In this example we had 14 crystals of four elements and wanted to find one with a band gap of 2.953 eV, within 0.100 eV. We calculated the band gap with LDA in FLEUR, one candidate at a time. As a first step, done beforehand, the crystal structures had been relaxed with PBEsol. To guide the search, we used the mean atomic mass, which was already known for all candidates. The table below gives it.

```
candidate	structure	mean atomic mass (u)
TaNbW2Mo2	Amm2	138.91
Y3Sc6GaN10	Pm	37.31
Na4Mg2SeS3	Fmm2	31.57
Nb2VCN2	P3m1	46.13
YAl4GaN6	Cm	29.22
Y2MgNiAu	Cmmm	91.56
ScZnAlC2	P-4m2	32.27
TiNb2VSe8	C2/m	76.37
Li4ZrTiO6	C2	21.90
EuRh2SiAs	Cmcm	92.16
MnFeMo4B4	P4/m	53.78
Hf2SiGeO8	Cmmm	48.81
SiGeSn2O8	Pmmm	38.84
YSc3GaN5	Cm	36.35
```

We used a trend seen in earlier results for crystals of four elements: those with a higher mean atomic mass mostly had a smaller band gap. This guided which candidate we picked.

The first candidate was EuRh2SiAs, and its band gap came out as 0.000 eV. This was too low, so next we chose a crystal with a lower mean atomic mass: Li4ZrTiO6, whose mean atomic mass is 21.90 u. It gave 2.920 eV. The value lay within the tolerance, so this crystal was the one, and the search was complete after two runs.